Screening crystals that contain zinc for a target Young's modulus

The question is which of 17 crystals that contain zinc has a Young's modulus of 69.75 GPa, within 4.00 GPa. The Young's modulus is calculated for one candidate at a time with SevenNet-l3i5 in SevenNet.

For each candidate, the formation energy is already known from earlier calculations:

```
candidate            formation energy (eV/atom)
LaZn2Pt3 (Cmmm)                          -0.815
Sc2Zn4CoPb4 (Pmm2)                       -0.112
Sr4MgZnN4 (Cmmm)                         -0.550
MgZn7S8 (Pm)                             -0.883
Zn4TeSe2S (I-42m)                        -0.663
ZnAl6SnN8 (Pm)                           -1.052
Zn2Cd2SeS3 (P3m1)                        -0.667
SrZn2Ga2 (P4/nmm)                        -0.364
ZnCu3O4 (Pm-3m)                          -0.641
MgZn2CdS4 (Amm2)                         -0.873
MgZn2Se3 (P3m1)                          -0.881
Zn2CdHg3Te6 (P3m1)                       -0.300
MgZn2CdSn2O8 (C2/m)                      -1.548
Mg3Zn3W2N8 (Pm)                          -0.604
MnZnAs (P4/nmm)                           0.010
Ca4ZnO5 (R-3m)                           -2.602
Sc2ZnAl (P4/mmm)                         -0.453
```

Among crystals that contain zinc, a higher formation energy has mostly gone with a lower Young's modulus in earlier results. The choice of candidates follows this trend.

Starting with Zn2Cd2SeS3, the calculation gives 46.96 GPa. This is too low, so a crystal with a lower formation energy is next: MgZn7S8, with -0.883 eV/atom. It gives 71.94 GPa. This crystal is the one the search was looking for, found after two runs.